# The volume per atom of Si5GeN8 (Pm) as a function of strain along [010] under uniaxial stress

At what strain along [010] under uniaxial stress would the volume per atom of Si5GeN8 (Pm) reach 10.60 Å³, within 0.01 Å³? Calculations with PET-MAD-S 1.6 in UPET were used to find out. Only a fixed set of settings was available for the simulations: -1.5, 0, +1.5 and +3 %.

The first run, at +1.5 %, gave 10.80 Å³.

With the current value too high, the search drew on a basic fact: stretching a crystal usually gives it more volume. Following it, the next run was made at −1.5 % and gave 10.60 Å³.

With that, the target of 10.60 Å³ was met, and the search stopped.